For Al4NiCuIr2 (Cmmm), the strain along [010] under uniaxial stress giving a density of 9.97 g/cm³, within 0.01 g/cm³, was sought. The runs used PBEsol in Quantum ESPRESSO 7.5. Runs were available for -1.2, 0, +1.2 and +2.4 %, and only for these.

The search began at 0 %, which gave 9.94 g/cm³.
The value so far was too low. Because stretching a crystal usually lowers its density, the next run used -1.2 %, which gave 9.97 g/cm³.
The search ended here, since the result was within the tolerance.